Tuning the volume per atom of Sc4AlGaN6 (C2/m) by biaxial strain in the (001) plane

Using the unnamed code with PBEsol, we search for the biaxial strain in the (001) plane giving Sc4AlGaN6 (C2/m) a volume per atom of 10.581 Å³, within 0.020 Å³. Runs can only be done at 0, +0.8, +1.6 and +2.4 %.

We start at 0 % and obtain 10.459 Å³.

The value so far is too low. Since stretching a crystal usually gives it more volume, the next run uses +0.8 %, which gives 10.591 Å³.

Since this falls within the tolerance, no further run is needed.

Exactly 10.581 Å³ should lie near +0.739 %, by interpolation between the runs.